Among 11 crystals of space group Pmm2, we search for a minimum direct gap of 1.300 eV, with a tolerance of 0.070 eV. The minimum direct gap is calculated for one candidate after another, with PBEsol in Quantum ESPRESSO 7.5. The table below lists the volume per atom of each candidate. These values come from earlier calculations.

\begin{tabular}{lr}
\hline
candidate & volume per atom (Å³) \\
\hline
ZrSnPb2O6 & 14.08 \\
HfPbSO2 & 17.17 \\
Al4As3P & 22.25 \\
Mg2Cd4Te5Se & 32.93 \\
BaZr2PbO6 & 14.57 \\
LiZr2BiSe6 & 28.35 \\
Al3Ga3As2P4 & 21.08 \\
HfTi2Pb3O9 & 13.15 \\
Na2TaNbO6 & 12.26 \\
ZrHf2GeO8 & 10.75 \\
Mg3ZnO4 & 11.13 \\
\hline
\end{tabular}

For crystals of space group Pmm2, earlier results show that the volume per atom and the minimum direct gap mostly move in opposite ways. So a larger volume per atom points to a smaller minimum direct gap. I chose candidates with this in mind. The first candidate is LiZr2BiSe6. Its minimum direct gap comes out as 0.860 eV. The value is too low, so the next crystal needs a smaller volume per atom. We try Al4As3P (22.25 Å³) and get 1.289 eV. This is within the tolerance of the target. So this is the crystal we were looking for.